We search for the share of B replaced by Al that brings the density of BAs (zinc blende) to 4.615 g/cm³, allowing 0.080 g/cm³, using MACE-MPA-0 in MACE. Calculations can be done at 0, 25, 50, 75 and 100 % only, which sets the resolution of the answer.

The first run, at 50 %, gives 4.199 g/cm³. Too low, but a single run does not tell us the direction. At 100 % the result is 3.620 g/cm³.

The straight line through the last two results meets the target at roughly 14 %. Running at the nearest setting, 25 %, gives 4.666 g/cm³. The result is close enough to 4.615 g/cm³, and no further runs are needed.